The task: find one of 14 films with (001) faces whose electron affinity is 3.388 eV, within 0.100 eV. We calculate candidates one by one with PBEsol in GPAW. Here is the band gap of each candidate, as known from earlier calculations.

```
candidate       crystal structure                              film  band gap (eV)
HfTiO4(001)                  P2_1                            10.2 Å           2.49
KVSe2(001)                   C2/c                             7.8 Å           0.27
MgHf2O5(001)                 Cmcm                             5.2 Å           3.29
In2O3(001)                   C2/c                             5.3 Å           1.57
CsBr(001)               rock salt                            14.4 Å           4.27
Hf2Sn3O10(001)                  –            8 Å, Hf at the surface           1.68
CdBiS2Cl(001)                Pnma                            12.5 Å           0.99
MgSiO3(001)                  C2/m                             5.5 Å           2.92
BaI2(001)                    Pnma                            10.6 Å           3.89
CaS(001)                rock salt                             8.5 Å           2.39
SiGe(001)                    Pmma                  22.2 Å, H-capped           0.59
SiGe2H(001)                     –  10 Å, H-capped, H at the surface           0.88
CdS(001)                rock salt                             5.4 Å           0.85
RbBr(001)               rock salt                             6.8 Å           4.34
```

Earlier data on films with (001) faces show a trend. Those with a larger band gap mostly have a smaller electron affinity. We let this trend guide the search.

1. The search begins with CsBr(001), at an electron affinity of 1.403 eV.
2. Too low. Hf2Sn3O10(001) has a smaller band gap, 1.68 eV. Its result is 3.434 eV.

This crystal meets the target. No further calculation is needed.